## Screening mercury-doped crystals for a target substitution energy

Which of 9 mercury-doped crystals has a substitution energy of 3.132 eV, within 0.200 eV? We calculate the substitution energy one candidate at a time with MACE-MPA-0 in MACE. Earlier calculations give the change in volume per atom of each candidate:

```
candidate   crystal structure                      defect  change in volume (%)
AlIn3O6                    R3  Hg-doped, cell of 40 atoms                 0.843
AlGaIn2O6               P-6m2  Hg-doped, cell of 30 atoms                 1.492
InCuTe2                 I-42d  Hg-doped, cell of 32 atoms                -0.167
Al4As3P                  Amm2  Hg-doped, cell of 64 atoms                 1.013
Mg2Al5                 I4/mmm  Hg-doped, cell of 35 atoms                 0.200
MnAlGe                 P4/nmm  Hg-doped, cell of 24 atoms                 2.594
Al3GaO6                    R3  Hg-doped, cell of 40 atoms                 3.023
Ga                       Cmce  Hg-doped, cell of 32 atoms                 1.165
AlGa2In3N6                 Cm  Hg-doped, cell of 36 atoms                 2.868
```

Earlier results for mercury-doped crystals show that a larger change in volume per atom mostly goes with a higher substitution energy, which guides the choice. The first candidate, Hg-doped Al3GaO6, gives 6.006 eV. This is too high, so a crystal with a smaller change in volume per atom follows: Hg-doped Ga (1.165 %), giving 0.293 eV. Since the value lies below the target, we turn to Hg-doped MnAlGe, whose change in volume per atom is larger at 2.594 %. It gives 1.619 eV. To raise the result, the next candidate has a larger change in volume per atom: Hg-doped AlGa2In3N6 at 2.868 %, yielding 3.872 eV. No untried candidate has a change in volume per atom between 2.594 % and 2.868 %, the interval implied by the results so far and by the rule guiding the search. The search therefore ends without a match. The closest result is 3.872 eV, for Hg-doped AlGa2In3N6.